We have 10 crystals that contain manganese and want the one whose elastic constant C44 is 50.71 GPa, within 4.00 GPa. Each candidate gets its own MACE-MPA-0 calculation in MACE, one after another. The earlier calculations give us the volume per atom of every candidate, as the table shows:

```
candidate           structure  volume per atom (Å³)
VMn3               Cu3Au type                11.486
Mn3In2Ru3C2             P-4m2                13.347
CsMnF3       cubic perovskite                17.132
Mn2Al                  I4/mmm                11.670
MnBC                    P-6m2                 8.097
MnPtTe2                 P-3m1                22.880
MgMn2GaNi4               R-3m                12.685
MnFeCo2Ni4              P-4m2                11.339
Mn2FeSb                 F-43m                13.574
Mg3Mn2Ni               P4/mmm                16.165
```

We lean on earlier results for crystals that contain manganese here, which show that those with a larger volume per atom mostly have a lower elastic constant C44.

1. We start with CsMnF3, and its elastic constant C44 comes out as 37.50 GPa.
2. Since that is too low, Mn2FeSb, with a smaller volume per atom of 13.574 Å³, is next. Result: 104.75 GPa.
3. Drawing a straight line through the last two points, the target should sit near a volume per atom of 16.433 Å³. The closest remaining candidate is Mg3Mn2Ni, at 16.165 Å³, which gives 68.16 GPa.

Let me sum up where we are. The rule behind the search, together with the results in hand, narrows the volume per atom of the crystal we need to the range from 16.165 Å³ to 17.132 Å³. None of the remaining untried candidates sits inside it, so the search stops here. The closest value we saw was 37.50 GPa, and it belongs to CsMnF3.